### Searching among crystals of four elements for a given net spin moment per atom

Task: among 10 crystals of four elements, find one with a net spin moment per atom of 0.4 μB ± 0.1 μB. Each candidate is calculated separately with SCAN in VASP.

For every candidate, the mean nearest-neighbour distance is already available from previous calculations and is listed below.

| candidate | mean nearest-neighbour distance (Å) |
|---|---|
| MnFeCoNi9 (P4mm) | 2.4590 |
| LaTiAl2O6 (P-3m1) | 1.9214 |
| Fe2CoNi4Pd (Pmmm) | 2.4742 |
| CsFeMo2O8 (P-3m1) | 1.8993 |
| MnFeNi9Pt (P4mm) | 2.4796 |
| AlFeAsN (P3m1) | 2.0339 |
| Sr2HfRuO6 (P4/mmm) | 2.1571 |
| Li2MgMnPd4 (R-3m) | 2.6085 |
| SrEuTi2O6 (Fm-3m) | 2.1139 |
| Mn2NiAuSb2 (P-62m) | 2.6477 |

Earlier results for crystals of four elements show that those with a larger mean nearest-neighbour distance mostly have a larger net spin moment per atom. This guides the choice of candidates. The calculation for AlFeAsN, the first candidate, yields 1.1 μB. The result is above the target. We move to a smaller mean nearest-neighbour distance and take CsFeMo2O8 (1.8993 Å), which gives 0.4 μB. CsFeMo2O8 reaches 0.4 μB, close enough to 0.4 μB, and the search ends after two runs.